At which share of Cu replaced by Au does the lattice parameter a of In2Cu3Ag3 (Pmm2) come to 3.0700 Å, within 0.0060 Å? We find out with optB88-vdW in SIESTA. We can run the calculation only at 0, 33.3, 66.7 and 100 %.

Run one uses 66.7 % and yields 3.0514 Å. The value is too low. One run does not show which way to go, so we try 0 %. It gives 2.9581 Å.

The value moves away from the target. We go the other way, to 100 %. The result is 3.0702 Å. This meets the target of 3.0700 Å. The search ends. To hit 3.0700 Å exactly, the setting would be about 99.6 %, by interpolation between the runs.